Using PBEsol in VASP, we calculate the change in volume per atom of 8 zirconium-doped crystals that contain arsenic one at a time until one reaches 0.8 %, within 0.1 %. We begin from the distances to the site's neighbours obtained in earlier calculations, shown for each candidate in the table that follows.

| candidate | crystal structure | defect | mean distance to neighbours (Å) |
|---|---|---|---|
| Nb2AsP | Pc | Zr-doped, cell of 32 atoms | 2.6116 |
| LaAs | rock salt | Zr-doped, cell of 54 atoms | 2.8538 |
| NbAs | I4_1md | Zr-doped, cell of 36 atoms | 2.6540 |
| TaNbAsP | Imm2 | Zr-doped, cell of 36 atoms | 2.6055 |
| Ti2NbAs2C | P3m1 | Zr-doped, cell of 24 atoms | 2.6501 |
| CaHfAs2 | R-3m | Zr-doped, −0.5% biaxial strain in the (0001) plane, cell of 28 atoms | 2.7219 |
| NbSiAs | P4/nmm | Zr-doped, cell of 24 atoms | 2.7228 |
| Na2Mn2SbAs | P4mm | Zr-doped, cell of 24 atoms | 2.9098 |

Since earlier results for zirconium-doped crystals that contain arsenic show that a larger distance to the site's neighbours mostly comes with a smaller change in volume per atom, we choose the next candidate with this in mind.

The first candidate is Zr-doped Nb2AsP, whose change in volume per atom comes out at 1.0 %. Since the result is above the target, we turn to a crystal with a larger distance to the site's neighbours, namely Zr-doped Ti2NbAs2C (2.6501 Å). It gives 1.5 %. The result for Zr-doped Ti2NbAs2C moved away from the target, against the rule of thumb, so the distance to the site's neighbours is not all that counts. The search continues nonetheless. Since the result is above the target, we turn to a crystal with a larger distance to the site's neighbours, namely Zr-doped CaHfAs2 (2.7219 Å). It gives 0.1 %. On a straight line through the last two points, the target corresponds to a distance to the site's neighbours of about 2.6860 Å. We therefore take Zr-doped NbAs, whose distance to the site's neighbours of 2.6540 Å is the closest left, and obtain 0.8 %. We have therefore found the crystal in question and can stop here.